The aim is to identify, among 10 films with (110) faces that contain arsenic, one with an ionisation energy of 4.79 eV within 0.03 eV. The candidates are calculated one after the other with r2SCAN in VASP 6.6.1. The structures used here had previously been relaxed with PBE. Earlier calculations provide the band gap for every candidate. These values are collected in the following table.

| candidate | crystal structure | film | band gap (eV) |
|---|---|---|---|
| Ge6As2N4O3(110) | – | 9 Å, As at the surface | 0.528 |
| In2BiAs(110) | – | 10 Å, As at the surface | 0.265 |
| Al3SbAs2(110) | – | 12 Å, Sb at the surface | 0.769 |
| Ga5Sb2As3(110) | – | 10 Å, Sb at the surface | 0.608 |
| InAs(110) | zinc blende | 13.1 Å | 0.771 |
| TlAs(110) | zinc blende | 9.0 Å | 0.394 |
| ZnGeAs2(110) | I-42d | 10.2 Å | 0.616 |
| GaAs(110) | – | 10 Å, As at the surface | 1.130 |
| Mg2As2O7(110) | C2/m | 5.2 Å | 3.759 |
| In2SbAs(110) | – | 9 Å, As at the surface | 0.797 |

The selection makes use of the observation, from earlier results for films with (110) faces that contain arsenic, that a larger band gap is mostly accompanied by a higher ionisation energy. A value of 4.97 eV results for In2SbAs(110), the first candidate. To lower the result, a crystal with a smaller band gap is required, and ZnGeAs2(110), with 0.616 eV, is selected. It gives 5.20 eV. The result obtained for ZnGeAs2(110) does not follow the expected trend and moves away from the target. Hence the band gap is not all that counts, and additional candidates are calculated. To lower the result, a crystal with a smaller band gap is required, and In2BiAs(110), with 0.265 eV, is selected. It gives 4.77 eV. Since this value lies within the tolerance, the crystal is identified as the one that was sought, three runs having been made in all.